Finding the biaxial strain in the (010) plane for a set in-plane stress in Ge4SnTe4Se (Cm)

The search varies the biaxial strain in the (010) plane until the in-plane stress of Ge4SnTe4Se (Cm) matches -0.777 GPa within 0.100 GPa, using r2SCAN in VASP 6.6.1. Only the settings -2, -1, +1 and +2 % are available for this search.

The search begins at +2 %, which yields 1.214 GPa.
The value so far is too high. Since more stretching needs more tensile stress, the search moves to +1 %, which gives 0.654 GPa.
A straight line through the last two runs reaches the target at about -1.6 %. The nearest available setting is -2 %, and it gives -1.570 GPa.
A linear estimate from the last two runs puts the target near -0.9 %. The run at -1 %, the closest setting available, gives -0.737 GPa.
This meets the target: -1 % gives -0.737 GPa, after four runs.